Calculations with vdW-DF-cx, carried out in SIESTA 5.4.2, are used to find the strain along [001] under uniaxial stress at which MgZnO2 (P4mm) has a minimum direct gap of 2.989 eV, to within 0.008 eV. The crystal structures had previously been relaxed with PBEsol. At settings other than -1.5, -0.75, 0, +0.75 and +1.5 %, no runs could be done.

The search begins at 0 %, where the result is 3.005 eV. The value lies above the target. To establish the direction of change, a further run is made at −0.75 %, which yields 3.045 eV. The change moved the result away from the target, so the setting is taken to the other side, to +1.5 %. This gives 2.926 eV. The target lies between the results at 0 % and +1.5 %. The next run is therefore at +0.75 %, between the two, and gives 2.966 eV. The search ends without a setting that satisfies the tolerance. The results for 0 % and +0.75 %, which are neighbours in the available range, enclose the target of 2.989 eV. The closer one belongs to 0 % and equals 3.005 eV. The linear estimate for the target is +0.31 %.